Exercise: screening films with (110) faces by ionisation energy

Problem: among 10 films with (110) faces, find one with an ionisation energy within 0.1 eV of 6.5 eV. Method: HSE06, in VASP, calculating one candidate after another. A relaxation with PBE preceded these calculations and provided the crystal structures. From earlier calculations we already know the band gap of every candidate. These values are collected in the following table.

```
candidate      crystal structure             film  band gap (eV)
SiC(110)             zinc blende  6.2 Å, H-capped          3.448
AlAgSe2(110)               I-42d           10.7 Å          2.592
BiVO4(110)              I4_1/amd            5.2 Å          4.654
CdO(110)             zinc blende            5.5 Å          1.942
NaBr(110)              rock salt           10.6 Å          4.723
BP(110)              zinc blende            8.0 Å          1.407
ZnTe(110)            zinc blende            6.6 Å          2.437
KCl(110)               rock salt           15.8 Å          5.548
SiGe(110)            zinc blende  5.9 Å, H-capped          2.295
In2Ge2O7(110)               C2/m           10.6 Å          3.160
```

For films with (110) faces, earlier results suggest that the ionisation energy tends to be higher when the band gap is larger. We let this guide the search.

Starting with NaBr(110), we find an ionisation energy of 6.8 eV. We are above the target, so we move to BiVO4(110), with a smaller band gap of 4.654 eV. Its result is 8.8 eV. Contrary to the rule of thumb, BiVO4(110) takes us further from the target. Other factors besides the band gap must play a role, and we carry on. Since the value is too high, we look for a smaller band gap. CdO(110), at 1.942 eV, gives 6.4 eV. We have found the crystal we were looking for, which ends the search.